This search looked for the biaxial strain in the (0001) plane that brought the volume per atom of ScGaCu2O4 (P-3m1) to 12.20 Å³, with a tolerance of 0.06 Å³, using PBE in the unnamed plane-wave code. Calculations could be carried out only at -3, -1.5, 0, +1.5 and +3 %.

At −3 %, the first run gave 11.67 Å³.
At this point the result was too low. It is known that stretching a crystal usually gives it more volume. The search therefore moved to 0 %, which gave 12.22 Å³.
With the result within the tolerance around the target of 12.20 Å³, the search was complete after two runs.
Interpolated between the runs, the setting for exactly 12.20 Å³ was about −0.11 %.